## Target band gap of CsPbCl3 (cubic perovskite): search over share of Pb replaced by Sn

Which share of Pb replaced by Sn gives CsPbCl3 (cubic perovskite) a band gap of 1.23 eV, within 0.06 eV? This is determined with PBE+D3(BJ) in SIESTA 5.4.2. Geometries come from a prior relaxation with PBEsol. The settings open to calculation are 0, 25, 50, 75 and 100 %, and no others.

The first run, at 0 %, gives 1.96 eV. Because the first run, at the end of the range, already came out too high, the search moves to the remaining side and continues with 50 %: 1.22 eV. This is within the tolerance. The search is complete after two runs.